The aim was to find which of 15 crystals of space group P3m1 that contain nitrogen had a Young's modulus of 159.67 GPa, within 10.00 GPa. The Young's modulus was calculated for one candidate at a time with MACE-MPA-0 in MACE 0.3.16. For reference, the candidates' volumes per atom from earlier calculations were as follows.

\begin{tabular}{lr}
\hline
candidate & volume per atom (Å³) \\
\hline
AlSbAsN & 20.4 \\
ZrMoCN & 11.6 \\
Hf5NbC3N3 & 11.8 \\
B2PN & 9.1 \\
Y3Sc2AlN6 & 12.6 \\
Ti5NbC3N3 & 10.0 \\
Zr5NbC3N3 & 12.4 \\
In3AsPN & 23.6 \\
GaAlN2 & 11.2 \\
TaNb2CN2 & 11.2 \\
AlGaIn6N8 & 14.7 \\
Ta3CrMo2N6 & 10.3 \\
Sc2AlGaN4 & 12.8 \\
AlIn2As2N & 22.5 \\
TaNb3N4 & 12.9 \\
\hline
\end{tabular}

Among crystals of space group P3m1 that contain nitrogen, a larger volume per atom had mostly gone with a lower Young's modulus in earlier results. The search used this as a guide, within crystals of space group P3m1 that contain nitrogen only.

The first calculation, for Hf5NbC3N3, returned 417.35 GPa. Too high. A larger volume per atom was sought, and AlSbAsN, at 20.4 Å³, gave 49.79 GPa. Below target, so the search moved to a smaller volume per atom: AlGaIn6N8 (14.7 Å³) gave 157.67 GPa. With this result inside the tolerance, the crystal was identified and no further candidates were examined. The search used three runs.